**Picking a crystal by its Debye temperature from crystals of space group C2/m**

I look among 10 crystals of space group C2/m for one with a Debye temperature of 1083 K, within 20 K. Each candidate is calculated separately with r2SCAN in the unnamed code. For each candidate I already have the mean atomic mass, shown in the table below.

| candidate | mean atomic mass (u) |
|---|---|
| SiC | 20.05 |
| InAu7O4 | 129.80 |
| Sc4AlInN6 | 33.81 |
| CdPbS2 | 95.93 |
| Ca2MgHg3O6 | 66.85 |
| MgNb2O6 | 34.01 |
| BaMg2Hg3O6 | 73.64 |
| HfZn3Al2Ga | 71.19 |
| ReGe2 | 110.49 |
| GeSn2Te4 | 117.21 |

Earlier results for crystals of space group C2/m show that those with a higher mean atomic mass mostly have a lower Debye temperature. I use this to choose the next candidate.

1. Starting with BaMg2Hg3O6, I find 246 K.
2. The result is below the target. I therefore choose SiC, with a lower mean atomic mass of 20.05 u, and get 1096 K.

So this crystal is the one I wanted, and I stop here.